Search over biaxial strain in its plane for a wanted film height of ZrPbPBr (single layer)

The question was at which biaxial strain in its plane the film height of ZrPbPBr (single layer) reaches 7.46 Å, within 0.01 Å. It was answered by calculations with PBE in CP2K 2026.2. Calculations are restricted to the settings 0, +0.8, +1.6 and +2.4 %, and no others can be run.

The first run, at 0 %, gave 7.50 Å. Since the first run already used an extreme setting and its value came out too high, the search could only continue in one direction. The next run was made at +0.8 %, which gave 7.46 Å. This lies within the tolerance, and the search was stopped after two runs.